At which pressure does the mean nearest-neighbour distance of ZnSiN2 (P3m1) reach 1.7741 Å, within 0.0005 Å? Calculations with PBEsol in VASP 6.6.1 are used to find it. The available settings are 0, 1.5, 3 and 4.5 GPa, and runs at any other setting are not possible.

The first run, at 0 GPa, gives 1.7806 Å. Because pressure usually brings the atoms closer together, a value that is too high calls for a move toward 1.5 GPa. That run gives 1.7772 Å. A linear estimate from the last two runs puts the target near 2.9 GPa. The next run is at 3 GPa, the closest setting available, and gives 1.7738 Å. This matches the target within tolerance. Three runs in total.